## Target maximum zone-centre phonon frequency without LO shift for BN (Fmm2): search over the pressure

This section finds the pressure that gives BN (Fmm2) a maximum zone-centre phonon frequency without LO shift of 1351.7 cm⁻¹. The tolerance is 0.9 cm⁻¹. rev-vdW-DF2 calculations in VASP are used. The choice of setting is limited to 0, 1, 2, 3 and 4 GPa.

The search begins at 1 GPa, which gives 1346.9 cm⁻¹.

This lies below the target. A second setting, 3 GPa, is tried to find the direction. The result is 1356.2 cm⁻¹.

A linear estimate from the last two runs puts the target near 2.0 GPa. We run at 2 GPa, the closest setting, and get 1351.6 cm⁻¹.

The target is met within the tolerance, and the search is complete.